# Films that contain arsenic screened for a target ionisation energy

The task is to find, among 10 films that contain arsenic, one whose ionisation energy equals 4.991 eV within 0.030 eV. Calculations with r2SCAN in GPAW are done one candidate at a time. The band gap of each candidate is known from earlier calculations. The values are listed below.

```
candidate        crystal structure                    film  band gap (eV)
Al7As5N2(110)                    –  14 Å, N at the surface          0.307
CdSnAs2(110)                 I-42d                   8.7 Å          0.875
TaAsO(010)                  P2_1/c                   5.6 Å          0.303
GaIn2SbAs2(010)                 Cm                   6.4 Å          0.561
Ga2InAs3(010)               Cmc2_1                   7.1 Å          1.405
Al5AsP4(100)                  Imm2                   7.8 Å          1.753
Ga3AlAs4(11-20)               P3m1                   8.0 Å          1.780
AlTlAsP(11-20)                P3m1                  12.3 Å          0.791
In3AsPN(010)                    Cm                   4.0 Å          1.882
In2SbAs(11-20)                P3m1                   4.4 Å          1.802
```

For films that contain arsenic, earlier results indicate that the band gap and the ionisation energy tend to rise together. This informs which candidate to try. The first candidate is In2SbAs(11-20). Its ionisation energy comes out as 5.363 eV. The value is too high. A smaller band gap is called for, so Ga2InAs3(010) comes next (1.405 eV). The result is 5.201 eV. The last two results define a straight line. It reaches the target at a band gap of about 0.890 eV. Among those left, CdSnAs2(110) is closest, at 0.875 eV, and gives 5.175 eV. Too high. We move to a smaller band gap and select GaIn2SbAs2(010), with 0.561 eV. There the value is 5.010 eV. This is the crystal we were looking for.